**Maximum zone-centre phonon frequency without LO shift across crystals of space group Pm: a targeted search**

With PBEsol in the unnamed plane-wave code, 12 crystals of space group Pm are calculated one at a time until a maximum zone-centre phonon frequency without LO shift within 30 cm⁻¹ of 653 cm⁻¹ is found. Values of bulk modulus from earlier calculations are given for all candidates in the table below.

| candidate | bulk modulus (GPa) |
|---|---|
| Mg2ZnCdO4 | 119.06 |
| Ba4ClF7 | 29.17 |
| CoNi3Si3Ge | 185.02 |
| CuAg2Sn | 107.55 |
| Sc4AlInN6 | 211.18 |
| Ga7BP8 | 91.46 |
| SbAs3 | 51.50 |
| HfSi4GeN8 | 199.14 |
| Al3Ga2InP6 | 82.24 |
| In6Sb3As2P | 49.31 |
| YAl2GaN4 | 163.67 |
| Al5B3N8 | 239.46 |

Within crystals of space group Pm, the bulk modulus and the maximum zone-centre phonon frequency without LO shift have so far tended to rise together, those with a higher bulk modulus mostly having a higher maximum zone-centre phonon frequency without LO shift. This informs the selection. The search starts with In6Sb3As2P, which gives 291 cm⁻¹. Since the value lies below the target, Mg2ZnCdO4 is chosen for its higher bulk modulus of 119.06 GPa. Its result is 575 cm⁻¹. The result falls short of the target. The next candidate therefore has a higher bulk modulus: CoNi3Si3Ge (185.02 GPa), which gives 417 cm⁻¹. For CoNi3Si3Ge the value moved in the wrong direction. The bulk modulus is thus not the only factor, and further candidates are calculated. Since the value lies below the target, Al5B3N8 is chosen for its higher bulk modulus of 239.46 GPa. Its result is 986 cm⁻¹. Linear estimate from the last two results: a bulk modulus of about 207.60 GPa. The closest candidate left is Sc4AlInN6, at 211.18 GPa, which gives 671 cm⁻¹. The crystal sought has thus been found, and the search is complete.